# Dependence of the volume per atom of ZrTa3C4 (C2/m) on strain along [100] under uniaxial stress

For ZrTa3C4 (C2/m), the strain along [100] under uniaxial stress is sought at which the volume per atom comes to 11.537 Å³, with a tolerance of 0.009 Å³. The runs are r2SCAN calculations performed in VASP 6.6.1. Runs can be performed at -1.6, -0.8, 0, +0.8 and +1.6 % and at no other settings.

The initial run is made at 0 % and yields 11.556 Å³.

The current value is too high. It is known that stretching a crystal usually gives it more volume. The search therefore moves to −1.6 %, which yields 11.465 Å³.

As the runs at −1.6 % and 0 % lie on either side of the target, the setting −0.8 % between them is tried next and gives 11.510 Å³.

Neither −0.8 % nor 0 % gives a result within the tolerance, although they are neighbouring settings and the target, 11.537 Å³, lies between their results. The closest result is 11.556 Å³, for 0 %. A linear estimate places the target at about −0.33 %.